Here 10 crystals that contain gallium are searched for a transverse speed of sound of 1.6 km/s, within 0.1 km/s, with one candidate at a time calculated by MACE-MPA-0 in MACE 0.3.16. Listed below is the mean nearest-neighbour distance of each candidate, taken from earlier calculations.

```
candidate            mean nearest-neighbour distance (Å)
LuGa2InO6 (P-3m1)                                   2.01
Ga2Ni6B (P-62m)                                     2.26
GaInAu2O4 (C2/m)                                    2.08
GaInAsN (Pc)                                        2.17
ScTaGa2Ni2 (Pmc2_1)                                 2.51
LiGaSe2 (I-42d)                                     2.48
AlGa2As3 (P3m1)                                     2.48
GaB5Sb2As4 (Cm)                                     2.14
GaIn2Te3 (C2/m)                                     3.06
ScAlGaIn3N6 (Cm)                                    2.02
```

Since earlier results for crystals that contain gallium show a larger mean nearest-neighbour distance mostly going with a lower transverse speed of sound, the candidates are chosen accordingly.

The first candidate is ScAlGaIn3N6, and its transverse speed of sound comes out as 3.2 km/s. Since the result is too high, the next candidate has a larger mean nearest-neighbour distance. This is GaIn2Te3, at 3.06 Å, and it gives 1.6 km/s. Since this is within the tolerance of the target value, this crystal is the one that was looked for, found after two runs.